A search through films that contain oxygen for a wanted minimum direct gap

The question in this part is which of 15 films that contain oxygen has a minimum direct gap of 2.964 eV, within 0.200 eV, where the minimum direct gap is calculated for one candidate at a time with r2SCAN in the unnamed plane-wave code. Earlier calculations provide the mean nearest-neighbour distance of all the candidates, and these values are collected in the following table.

| candidate | crystal structure | film | mean nearest-neighbour distance (Å) |
|---|---|---|---|
| ScAlMgO4(11-20) | R3m | 8.2 Å | 1.894 |
| KClO3(010) | P2_1/m | 14.0 Å | 1.739 |
| ZnSiO3(11-20) | R-3 | 7.1 Å | 1.753 |
| YPO4(110) | I4_1/amd | 4.9 Å | 1.664 |
| NaIO4(001) | I4_1/a | 11.4 Å | 1.891 |
| LuGaO3(001) | C2/m | 17.9 Å | 1.899 |
| HfTiO4(001) | P2/c | 5.1 Å | 1.915 |
| YVO4(101) | I4_1/a | 4.6 Å | 1.787 |
| Li2O(311) | antifluorite | 5.5 Å | 1.770 |
| Li2NbBiO6(11-20) | R-3 | 10.5 Å | 1.942 |
| AgIO4(001) | I4_1/a | 8.8 Å | 1.901 |
| Al2Ga2GeO8(001) | C2/m | 22.9 Å | 1.825 |
| Ca4P2O(100) | I4/mmm | 4.5 Å | 2.534 |
| Ba3ZnN2O(110) | P4/mmm | 8.6 Å | 2.267 |
| Ti3Pb2O8(110) | C2/m | 10.6 Å | 1.938 |

Earlier results for films that contain oxygen show that those with a larger mean nearest-neighbour distance mostly have a smaller minimum direct gap, and this trend was used to guide the choice of candidates.

Starting with Ca4P2O(100), the minimum direct gap comes out as 1.380 eV. As this is too low, a crystal with a smaller mean nearest-neighbour distance was needed, so Li2NbBiO6(11-20) (mean nearest-neighbour distance of 1.942 Å) came next and gave 1.518 eV. Because the last result is too low, KClO3(010) was taken next, as its mean nearest-neighbour distance of 1.739 Å is smaller, and the calculation gives 5.662 eV. According to a straight line through the last two results, a mean nearest-neighbour distance of about 1.871 Å should meet the target. The closest of the remaining crystals is NaIO4(001), with 1.891 Å, which gives 2.817 eV. This value is sufficiently close to the target, so this crystal is the one the search was aiming for.